# Reaching a wanted density in ScAs (rock salt): a scan of the pressure

At which pressure does the density of ScAs (rock salt) come to 4.936 g/cm³, within 0.020 g/cm³? This is answered with calculations using PBE in VASP 6.6.1. At settings other than 0, 2, 4 and 8 GPa, no runs could be done.

At 0 GPa, the first calculation gives 4.815 g/cm³. Up to this point the value was too low. It is known that pressure raises the density, so the search moved to 4 GPa and obtained 5.026 g/cm³. A linear estimate based on the last two runs points to about 2.3 GPa. We therefore run at 2 GPa, the closest available setting, and obtain 4.923 g/cm³. This meets the target within the tolerance, which ended the search.